Selecting from point defects in crystals that contain titanium by their defect formation energies

Calculations with PBEsol, carried out in Quantum ESPRESSO 7.5 for one candidate after another, are used to find which of 12 point defects in crystals that contain titanium has a defect formation energy of 15.02 eV within 0.60 eV. Each candidate has an outward shift of the neighbours known from earlier calculations. These values appear in the following table.

| candidate | crystal structure | defect | mean outward shift of neighbours (Å) |
|---|---|---|---|
| ZrTiCN | R3m | Ti-on-Zr antisite, cell of 28 atoms | −0.06 |
| TiSiC2 | P6_3mc | Si-on-C antisite (next to 3 Si and 1 Ti), cell of 32 atoms | 0.31 |
| TiBeNi2 | P4/mmm | Be-on-Ni antisite, cell of 32 atoms | 0.03 |
| TiMo7N8 | P3m1 | N vacancy (site 3 of 4), cell of 31 atoms | 0.03 |
| Hf3TiO8 | P-43m | Hf vacancy, cell of 23 atoms | 0.23 |
| HfTi3O8 | Immm | Ti vacancy (site 1 of 2), cell of 35 atoms | 0.18 |
| TiO2 | I4_1/amd | O vacancy, cell of 29 atoms | 0.24 |
| TiMo | CsCl type | Mo vacancy, cell of 31 atoms | −0.01 |
| Ti2TaNbC4 | R3m | Ta-on-Nb antisite, cell of 32 atoms | −0.01 |
| TiPdGe | P-62m | Ge vacancy (next to 6 Pd and 3 Ti), cell of 26 atoms | −0.18 |
| Ba3Sr5Ti8O24 | P4/mmm | Sr vacancy (site 4 of 4), cell of 39 atoms | 0.08 |
| ScTiN2 | R-3m | N vacancy, cell of 27 atoms | 0.09 |

Previous results for point defects in crystals that contain titanium indicate that a larger outward shift of the neighbours mostly comes with a higher defect formation energy. Candidates are chosen with this in mind.

For the Hf vacancy in Hf3TiO8, the first candidate, the calculation gives 16.96 eV. This is too high, so a crystal with a smaller outward shift of the neighbours comes next: the Ti vacancy in HfTi3O8, with 0.18 Å. It gives 15.42 eV. With this result inside the tolerance, the search among the crystals stops here.